We ask what pressure brings the maximum zone-centre phonon frequency without LO shift of Cs2LiSbI6 (Fm-3m) to 308.96 cm⁻¹, allowing a deviation of 7.00 cm⁻¹. The answer is sought through calculations with r2SCAN in the unnamed plane-wave code. The calculations, however, can be carried out only at the settings 0, 1.5, 3 and 6 GPa, and the answer must therefore be sought among these values.

The search opens with a run at 0 GPa, which gives 177.92 cm⁻¹.

Since the first run used a boundary setting and fell short of the target, there was no choice about the direction in which to proceed. The following run, with 3 GPa, gave 253.08 cm⁻¹.

A linear estimate from the last two results places the target at about 5.2 GPa, so the next run is made at 6 GPa, the closest setting available, and gives 312.00 cm⁻¹.

With this value inside the tolerance, the search comes to an end.